The aim is to find the pressure at which ScGaSi2O7 (C2) has a band gap of 4.59 eV, within 0.02 eV. The runs were made with PBEsol in VASP 6.6.1. The choice is limited to 0, 5, 10 and 15 GPa, since these are the only settings at which runs can be made.

The result of the first run, at 0 GPa, is 4.15 eV. The first run used a setting at one end of the available range, and its result was too low. Only settings on one side of it remain, so the next run uses 5 GPa, which gives 4.34 eV. A linear estimate from the last two results places the target near 11.6 GPa, so the next run is at 10 GPa, the closest setting. It gives 4.49 eV. Drawing a straight line through the two latest points puts the target at roughly 13.3 GPa. At 15 GPa, the nearest available setting, the result is 4.60 eV. This is within the tolerance of the target, so the search ends after four runs.